# SiGe (zinc blende) and the biaxial strain in the (001) plane needed for a target minimum direct gap

We look for the biaxial strain in the (001) plane that brings the minimum direct gap of SiGe (zinc blende) to 3.29 eV, within 0.02 eV, using PBE0 calculations in PySCF. We take the structures as relaxed with PBEsol and do not relax them again. Each candidate setting must come from this list: -1, -0.5, 0, +0.5 and +1 %.

The first run, at 0 %, gives 3.42 eV. Too high. To find the direction, we add a run at +1 % and obtain 3.18 eV.

Drawing a straight line through the two latest points puts the target near +0.54 %. At +0.5 %, the nearest setting we can use, the value is 3.30 eV. That is within the tolerance, so the search stops here.

The table below lists every run described above, in the order we carried them out.

| strain (%) | minimum direct gap (eV) |
|---|---|
| 0 | 3.42 |
| 1 | 3.18 |
| 0.5 | 3.30 |